### Worked example: which biaxial strain in the (100) plane yields the wanted band gap for SiGeC14 (Imm2)

Our target is a band gap of 1.327 eV for SiGeC14 (Imm2), with a tolerance of 0.020 eV. The quantity to vary is the biaxial strain in the (100) plane. Calculations are done with WC in GPAW. The geometries used here come from an earlier relaxation with PBE. Only the settings -0.75, 0, +0.75 and +1.5 % are available for the calculations.

Step 1: run at 0 %. The value is 1.471 eV. The value exceeds the target. We do not yet know the direction of change, so a second run is made at -0.75 %. The result is 1.624 eV.

From the last two points, a straight line predicts the target at roughly +0.71 %. We choose +0.75 %, which is closest. The result is 1.318 eV. That is close enough to 1.327 eV. No further run is needed.

The table below lists all runs described above. They appear in the order in which they were made.

```
strain (%)  band gap (eV)
0                   1.471
-0.75               1.624
0.75                1.318
```